Using SIESTA with PBEsol, runs at several settings were made to find the pressure at which the maximum atomic spin moment of Fe2NiSi (F-43m) is 2.343 μB, within 0.008 μB. Only the settings 0, 5, 10, 15 and 20 GPa were available for the runs.

The search begins at 0 GPa, where the result is 2.474 μB. Run one used an end setting and came out too high. That leaves settings on one side only. Next is 5 GPa, which gives 2.428 μB. From a linear estimate based on the last two runs, the target should be reached at about 14.2 GPa. Running at the nearest available setting, 15 GPa, gives 2.345 μB. This is close enough to the target of 2.343 μB, so the search ended after three runs.